Worked exercise: from a list of 8 sheets that contain molybdenum, identify one with an effective electron mass of 0.44 mₑ, give or take 0.02 mₑ. The calculations use rVV10 in the unnamed code and are done one by one.

The following table lists the band gap of the candidates, as found in earlier calculations.

| candidate | form | band gap (eV) |
|---|---|---|
| CoMoTeO6 | 2 layers | 0.67 |
| Mo2SeS3 | single layer | 1.55 |
| MoTe4Br | single layer | 1.01 |
| WMoTe4 | single layer | 1.02 |
| MoSe2 | 4 layers | 0.89 |
| V2MoO8 | 2 layers | 0.73 |
| MoO3 | 2 layers | 1.79 |
| WMoO6 | single layer | 1.23 |

Earlier results for sheets that contain molybdenum show that those with a larger band gap mostly have a smaller effective electron mass. We use this to guide the choice.

The first candidate is V2MoO8, whose effective electron mass comes out at 1.06 mₑ. That is too high, so we turn to a crystal with a larger band gap: MoSe2, whose band gap is 0.89 eV. It gives 0.73 mₑ. A straight line through the last two results puts the target at a band gap of about 1.03 eV. Of the candidates left, WMoTe4 (1.02 eV) comes nearest, and it gives 0.44 mₑ. This is the crystal that meets the target of 0.44 mₑ, and we stop after three runs.